Runs in the unnamed code with HSE06 are used to find the biaxial strain in the (001) plane at which the band gap of Y2C3N6 (C2/m) comes to 3.541 eV, to within 0.010 eV. Calculations are limited to -4.5, -3, -1.5 and 0 %.

First run at 0 %: the result is 3.606 eV.

The first run used the setting at one end of the range, and its value was too high. Only settings on one side remain, so -1.5 % is next. It gives 3.543 eV.

That is within the tolerance, so the search ends here.